At which biaxial strain in the (001) plane does the density of SrH2 (Pnma) reach 3.572 g/cm³, within 0.010 g/cm³? Calculations with WC in SIESTA 5.4.2 answer this. The choice of setting is limited to -3.6, -2.4, -1.2 and 0 %.

The first run is at 0 %. It gives 3.477 g/cm³. The value so far is too low. We know that stretching a crystal usually lowers its density. So the next setting is −1.2 %. It gives 3.535 g/cm³. A linear estimate from the last two runs gives about −2.0 %. The closest setting we can use is −2.4 %. The result is 3.595 g/cm³. The search ends without a match. 3.572 g/cm³ falls between the results of the neighbouring settings −2.4 % and −1.2 %, but neither is within the tolerance. The closest is −2.4 %, at 3.595 g/cm³. Interpolating in a straight line gives about −1.9 %.